This search targets a volume per atom of 19.1 Å³ (within 0.1 Å³) for ZrPtGe (half-Heusler), varying the biaxial strain in the (001) plane. All runs use r2SCAN-L in VASP. Runs can be performed at -4.5, -3, -1.5 and 0 %, but not at any intermediate setting.

Our first run is at 0 % and gives 19.8 Å³.

The result so far is too high. Since stretching a crystal usually gives it more volume, we move to -1.5 %, which gives 19.6 Å³.

A straight line through the last two runs reaches the target at about -5.3 %. The nearest available setting, -4.5 %, gives 19.1 Å³.

This lies within the tolerance, which completes the search.